This section searches 11 crystals of space group Pm-3m for a shear modulus of 60.3 GPa, within 3.0 GPa. Calculations are done individually with MACE 0.3.16, using MACE-MPA-0. Values of mean nearest-neighbour distance for each candidate, from earlier calculations, are listed below.

| candidate | mean nearest-neighbour distance (Å) |
|---|---|
| VMn2Al | 2.4971 |
| Ti3AlSi | 2.4716 |
| Ca3AsN | 2.5803 |
| MgCd3O4 | 2.3423 |
| Y3BiSe4 | 2.9438 |
| SrEu3O4 | 2.5600 |
| Zr4C3N | 2.3440 |
| Yb4S3O | 2.7322 |
| La4As3N | 3.0102 |
| Sr3GaO | 2.7794 |
| Sc3InC | 2.4585 |

Earlier results show that shear moduli of crystals of space group Pm-3m mostly fall as their mean nearest-neighbour distances rise. The choice of candidates follows this.

For Sc3InC, the first candidate, the calculated shear modulus is 82.8 GPa.

Since the value is above the target, SrEu3O4 is chosen next for its larger mean nearest-neighbour distance of 2.5600 Å. It yields 59.6 GPa.

With this result the target of 60.3 GPa is met. This is the crystal sought.